At which pressure does the density of Cu (fcc) come to 9.594 g/cm³, within 0.020 g/cm³? This was determined from PBEsol calculations performed in Quantum ESPRESSO. Runs are available at 0, 1.5, 3, 4.5 and 6 GPa and at no other settings.

The first run was performed at 0 GPa and gave 9.336 g/cm³. The current result was too low, and given that pressure raises the density, the appropriate next setting was 1.5 GPa. This run returned 9.433 g/cm³. A straight line through the last two points reaches the target at about 4.0 GPa. The nearest available setting is 4.5 GPa, which gave 9.587 g/cm³. The result is within the tolerance, and no further runs were needed. In total the search took three runs.